**How the pressure sets the band gap of ScTa2AlO8 (P2)**

The task: find the pressure at which ScTa2AlO8 (P2) has a band gap of 6.36 eV, give or take 0.01 eV. Calculations with GLLB-SC, run in GPAW, will answer it. One detail to keep in mind is that the crystal structures were relaxed with PBEsol before these calculations were made. You cannot pick any value you like here. Runs are possible at 0, 4, 8 and 12 GPa, and at no other settings.

The first calculation, at 0 GPa, gives 6.28 eV. The first run already used a setting at the end of the range, and its value came out too low. That leaves only the settings on one side of it, so the next run uses 8 GPa. It gives 6.44 eV. Next, we draw a straight line through the last two points. It meets the target near 4.0 GPa, so we run at 4 GPa, the closest setting, and get 6.36 eV. That is within the tolerance of the target, so the search is finished.

Here is a summary of all the runs, arranged in the order in which they were performed.

| pressure (GPa) | band gap (eV) |
|---|---|
| 0 | 6.28 |
| 8 | 6.44 |
| 4 | 6.36 |